The strain normal to the plane of Si4SnC5 (I-4m2) is to be brought to -0.9 %, within 0.1 %. The required biaxial strain in the (100) plane is found by runs with PBEsol, done in VASP. The runs are limited to -3, -1.5, +1.5 and +3 %.

The first run is made at -1.5 %. It gives 0.6 %. The present value is too high. The side to search is set by a known relation: a crystal that is stretched in a plane usually gets thinner across it. Accordingly +1.5 % is used. It yields -0.5 %. The last two runs are joined by a straight line. It meets the target at about +2.6 %. At +3 %, the nearest setting, -0.9 % is found. This lies within the tolerance of the target. The search is finished after three runs.